The task is to find, among 9 crystals that contain selenium, a crystal with an effective hole mass of 0.228 mₑ. The tolerance is 0.040 mₑ. The calculations use LDA in VASP 6.6.1, one candidate at a time. The geometries come from an earlier relaxation with PBEsol, a separate method. The table below gives the minimum direct gap for each candidate. These values come from earlier calculations.

```
candidate            minimum direct gap (eV)
ZnH4SeN2 (P2_1)                         2.32
Mg2Sn2SeS3 (Pm)                         0.54
Na3AlSeC (Ima2)                         0.90
Cd5Te4Se (I-4)                          0.50
MgAl2Se2S2 (I4_1md)                     1.67
Ba2Hf7Se16 (R-3)                        1.29
ScAgSe2 (R3m)                           1.27
Zn3HgSe4 (Cm)                           0.36
MgZnSe2 (P3m1)                          1.48
```

We use a rule from earlier results for crystals that contain selenium. In these crystals, the effective hole mass mostly rises with the minimum direct gap. So a larger minimum direct gap points to a larger effective hole mass.

We start with Ba2Hf7Se16. The calculation gives 0.995 mₑ. This result is too high. A crystal with a smaller minimum direct gap is tried next. That is Cd5Te4Se, with a minimum direct gap of 0.50 eV. It gives 0.117 mₑ. Drawing a straight line through the two latest results gives a minimum direct gap of about 0.60 eV. The nearest candidate left is Mg2Sn2SeS3, with a minimum direct gap of 0.54 eV. Its result is 0.299 mₑ. The guiding rule and the results so far point to a minimum direct gap between 0.50 eV and 0.54 eV. Among the untried candidates, none falls in this interval. The search therefore ends here. Of all the results, Mg2Sn2SeS3's value of 0.299 mₑ came closest.